### Tuning the strain normal to the plane of Al3GaAs3P (R3m) by means of the biaxial strain in the (0001) plane

For Al3GaAs3P (R3m), we look for the biaxial strain in the (0001) plane giving a strain normal to the plane of -0.87 %, accepting results within 0.10 %. The calculations use PBE in VASP 6.6.1. Calculations can be carried out only at -2, -1, +1 and +2 %, so any answer is restricted to these settings.

We start at +1 %, which gives -0.46 %. Because a crystal that is stretched in a plane usually gets thinner across it and the current value is too high, the workflow selects +2 % as the next setting. It returns -0.91 %. This meets the target of -0.87 % within the tolerance, which concludes the search. An interpolation between the runs puts the exact target of -0.87 % at roughly +1.91 %.